**Selecting a crystal from the crystals that contain indium by its maximum zone-centre phonon frequency without LO shift**

Among 17 crystals that contain indium, we searched for one with a maximum zone-centre phonon frequency without LO shift of 1181.1 cm⁻¹, within 20.0 cm⁻¹, calculating one candidate at a time with UPET 0.3.1 at the PET-MAD-S 1.6 level.

For each candidate, the table below gives the bulk modulus obtained in earlier calculations.

| candidate | structure | bulk modulus (GPa) |
|---|---|---|
| NaIn3 | Cu3Au type | 31.88 |
| Al2GaIn2As5 | Cm | 61.70 |
| InAg3 | Cu3Au type | 73.07 |
| Ga2InB3As2P4 | P1 | 95.60 |
| In4Sb2PN | R3m | 54.74 |
| Sc3InN4 | Pm-3m | 196.94 |
| Al3InB2N6 | P3m1 | 209.22 |
| InTlPN | R3m | 81.18 |
| AlGaIn4As6 | P3m1 | 59.12 |
| Zn2InAgSe4 | Pm | 51.87 |
| Li2In3Sn2Pb | Pmmm | 40.99 |
| ScInN2 | R3m | 135.17 |
| NaInF4 | R-3m | 69.24 |
| GaIn2Sb3 | Imm2 | 43.82 |
| ScIn3N4 | Pm-3m | 183.23 |
| LiInPtSn | F-43m | 90.21 |
| KInBr2 | P-3m1 | 17.20 |

For crystals that contain indium, earlier results indicate that the maximum zone-centre phonon frequency without LO shift is mostly higher where the bulk modulus is higher. We use this to guide the choice.

The first candidate is In4Sb2PN, with a calculated maximum zone-centre phonon frequency without LO shift of 514.8 cm⁻¹.

The value lies below the target, and the next candidate, Al3InB2N6, has a higher bulk modulus of 209.22 GPa. It yields 1187.7 cm⁻¹.

As this value agrees with 1181.1 cm⁻¹ within the tolerance, this is the crystal sought, and the search ends here.